# Among crystals that contain iron: which crystal has the formation energy we need

We look for a formation energy of −0.28 eV/atom, within 0.05 eV/atom, among 12 crystals that contain iron. The formation energy is calculated with PBE in VASP, one candidate at a time.

Earlier calculations give the mean nearest-neighbour distance of each candidate. Here they are.

```json
[
  {"candidate": "Fe3NiB4", "structure": "Pm", "mean nearest-neighbour distance (Å)": 1.9578},
  {"candidate": "FeMoGe2", "structure": "P2_1", "mean nearest-neighbour distance (Å)": 2.4569},
  {"candidate": "ZnFeNiAg", "structure": "Pmm2", "mean nearest-neighbour distance (Å)": 2.5833},
  {"candidate": "MnFe2Pd3", "structure": "P4/mmm", "mean nearest-neighbour distance (Å)": 2.6892},
  {"candidate": "SrFeSnAsO6", "structure": "R3", "mean nearest-neighbour distance (Å)": 1.9970},
  {"candidate": "InFeH2O4", "structure": "Pm", "mean nearest-neighbour distance (Å)": 1.4308},
  {"candidate": "FeCo3Si3Ge", "structure": "R3", "mean nearest-neighbour distance (Å)": 2.3219},
  {"candidate": "Fe2Co2N", "structure": "P4/mmm", "mean nearest-neighbour distance (Å)": 2.0215},
  {"candidate": "Fe2NiOsB4", "structure": "Pm", "mean nearest-neighbour distance (Å)": 1.9759},
  {"candidate": "Fe4Te3S5", "structure": "R3", "mean nearest-neighbour distance (Å)": 2.3527},
  {"candidate": "FeCo2Ni", "structure": "I4/mmm", "mean nearest-neighbour distance (Å)": 2.4974},
  {"candidate": "Fe4Co3Ni", "structure": "P4/mmm", "mean nearest-neighbour distance (Å)": 2.4581}
]
```

Earlier results for crystals that contain iron link the two properties: a larger mean nearest-neighbour distance mostly comes with a higher formation energy. This holds for crystals that contain iron, and we use it to guide the choice. Our first calculation is for Fe4Co3Ni. It gives −0.02 eV/atom. This is too high, so we go to a crystal with a smaller mean nearest-neighbour distance. That is FeCo3Si3Ge, with 2.3219 Å. Its result is −0.46 eV/atom. The linear estimate from the last two results is a mean nearest-neighbour distance of about 2.3776 Å. Fe4Te3S5, at 2.3527 Å, is the nearest one left. Its result is −0.27 eV/atom. It meets the target within the tolerance. We have found our crystal.